A crystal with the wanted band gap among crystals that contain indium

The question is which of 11 crystals that contain indium has a band gap of 2.798 eV, within 0.100 eV. I calculate the band gap with LDA in CP2K, one candidate at a time. The geometries are those relaxed with PBEsol, a separate step with another method. Each candidate's mean atomic mass, already known beforehand, is in the table below.

```
candidate,structure,mean atomic mass (u)
Sc2In3B3N8,Pm,36.2
Al4GaInN6,P3m1,31.4
YSc3In2B3N9,P31m,34.0
Ga5InN6,Cm,45.6
Ga4InSb2As3,Cm,86.2
In4TeSeS2,Pm,91.2
InB3N4,P-43m,25.4
ScIn3O6,P-3m1,48.5
GaInSb2,R3m,107.0
ScAl4InN6,Cm,29.3
Al2In2AsN3,Cm,50.1
```

Among crystals that contain indium, a higher mean atomic mass mostly goes with a smaller band gap, according to earlier results. That guides which candidate I try. The first candidate is Al4GaInN6, with a band gap of 1.534 eV. The result falls short, so a crystal with a lower mean atomic mass comes next. For InB3N4 (25.4 u) I get 3.426 eV. Going by a straight line through the last two results, the target lies near a mean atomic mass of 27.4 u. The closest remaining candidate is ScAl4InN6, at 29.3 u, which gives 2.530 eV. I have no untried candidate left in the range that matters. The data and the search rule put the mean atomic mass of the wanted crystal between 25.4 u and 29.3 u, yet every remaining crystal lies outside that window. ScAl4InN6 comes closest with 2.530 eV.